A band gap of 4.620 eV, within 0.200 eV, is the target. The 9 candidates are crystals that contain yttrium, and each is calculated individually with PBE in Quantum ESPRESSO 7.5.

For each candidate, the mean nearest-neighbour distance is available from earlier calculations. The table that follows gives these values.

```
candidate          mean nearest-neighbour distance (Å)
YScO3 (R3c)                                      2.108
Ba2YNbO6 (Fm-3m)                                 2.234
La3YZr4O14 (R-3m)                                2.160
LuYAl2O6 (Imm2)                                  1.960
YSc2Al2N5 (Cm)                                   2.111
Y3GaN4 (P3m1)                                    2.162
YScAlN3 (Imm2)                                   2.167
YTaO4 (P-4m2)                                    2.100
NaYSe2 (R-3m)                                    2.924
```

Within crystals that contain yttrium, earlier results show a trend. Those whose mean nearest-neighbour distance is larger mostly have a band gap that is smaller. This trend guides which candidate is taken next.

The first candidate, Ba2YNbO6, gives 3.015 eV. A result that is too low calls for a smaller mean nearest-neighbour distance. The candidate LuYAl2O6 has 1.960 Å. It yields 4.627 eV. This value is within the tolerance. The search thus ends after two runs with this crystal.